Screening single layers for a given electron affinity

Which of 10 single layers has an electron affinity of 1.8 eV, within 0.1 eV? The electron affinity is calculated with PBEsol in GPAW 26.7.0, one candidate at a time. These calculations start from structures relaxed beforehand with r2SCAN.

Earlier calculations provide the band gap for each candidate, as listed in the table.

| candidate | band gap (eV) |
|---|---|
| Ga3TeSeS | 1.690 |
| Zr3TiS8 | 0.684 |
| SnPHO3 | 4.209 |
| MnSb2F12 | 1.864 |
| In3TeSeS | 1.394 |
| GaBi2SbTe6 | 0.327 |
| Al3TeSeS | 1.731 |
| Sb2Te3 | 0.706 |
| Bi2S2O | 1.946 |
| Ga2Te3 | 0.238 |

Among single layers, earlier results link a larger band gap to a smaller electron affinity in most cases. This guides the search.

Al3TeSeS is calculated first. It gives 3.7 eV. Since the result is too high, SnPHO3 comes next. Its band gap of 4.209 eV is larger. The calculation gives 1.8 eV. This meets the target of 1.8 eV, so the search ends here.